Which biaxial strain in the (001) plane gives YScPb (I4/mmm) a mean nearest-neighbour distance of 3.111 Å? The tolerance is 0.001 Å. Runs with r2SCAN in the unnamed code settle this. Each run must use one of the settings -2.25, -1.5, -0.75 and 0 %.

The first run, at 0 %, gives 3.129 Å. The value so far is too high. It is known that stretching a crystal usually moves its atoms apart. The next setting is chosen on the side this points to. That setting is -0.75 %. It gives 3.125 Å. The value moved toward the target without reaching it. The next setting is -1.5 %. It yields 3.120 Å. By a linear estimate, the target lies near -2.85 %. The next run uses -2.25 %, which is nearest. It gives 3.110 Å. This value counts as a match for the target of 3.111 Å. The search ends here.